# Finding the strain along [11-20] under uniaxial stress that gives Hg2PI (R3m) the wanted transverse strain

Problem: at which strain along [11-20] under uniaxial stress does the transverse strain of Hg2PI (R3m) reach 0.8 %, to within 0.1 %? We answer this with PBE+D3(BJ) calculations in ABINIT. Keep in mind that calculations are available only at -2.4, -1.2, +1.2 and +2.4 %, so the answer has to be one of these settings.

At -1.2 %, the first calculation yields 0.4 %. So far the result is too low. Recall that a crystal that is stretched in one direction usually shrinks across it. Following that, we try -2.4 % next and obtain 0.9 %. The result lies within the tolerance, and we are done. An interpolation between the calculated points puts the exact value of 0.8 % at roughly -2.16 %.